At which strain along [100] under uniaxial stress does the density of PdPt3Si3Ge (Pm) come to 11.148 g/cm³, within 0.004 g/cm³? This was answered with SevenNet-l3i5 calculations in SevenNet. Runs were possible only at -2, -1, 0, +1 and +2 %.

A first calculation at 0 % returned 11.190 g/cm³. It is known that stretching a crystal usually lowers its density. Because the current value was too high, +2 % was chosen next. It gave 11.147 g/cm³. This was close enough to 11.148 g/cm³ to end the search. In total it took two runs.